For Lu2O3 (P-3m1), the strain along [0001] under uniaxial stress giving a minimum direct gap of 4.089 eV within 0.005 eV is located with PBE calculations in Quantum ESPRESSO 7.5. The accessible settings are limited to -0.8, 0, +0.8 and +1.6 %.

Starting at 0 %, the result is 4.122 eV.

The result is above the target. To find the direction, a second run is made at +0.8 %, which gives 4.090 eV.

This lies within tolerance, so the search stops after two runs.